The target is a minimum direct gap of 0.88 eV for Si5Ge3 (P-43m), within 0.01 eV. We calculate with G0W0@PBEsol in VASP to locate the strain along [110] under uniaxial stress that gives it. A relaxation with PBEsol precedes these calculations and fixes the structures. Runs are available at -2.25, -1.5, -0.75 and 0 % and at no other setting.

The first run, at -0.75 %, gives 0.80 eV. This is too low, and one run does not show which way to go, so we try -2.25 % next. It gives 0.63 eV. A straight line through the two latest points meets the target near -0.04 %. At 0 %, the closest available setting, we obtain 0.88 eV. That meets the target of 0.88 eV within the tolerance, and the search stops after three runs.